### Biaxial strain in the (001) plane needed for a given volume per atom in TiVSi4 (F222)

Target: a volume per atom of 13.911 Å³ ± 0.070 Å³ for TiVSi4 (F222). Setting varied: biaxial strain in the (001) plane. Method: r2SCAN, run in GPAW. Only the settings -3, -1.5, 0, +1.5 and +3 % are available for runs.

At 0 % the first run gives 13.291 Å³. The result so far is too low. As stretching a crystal usually gives it more volume, the search moves to +1.5 %, which yields 13.625 Å³. A linear estimate from the last two runs gives about +2.8 %. The next run uses the nearest setting, +3 %, and gives 13.958 Å³. That is within the tolerance. The search stops here, after three runs.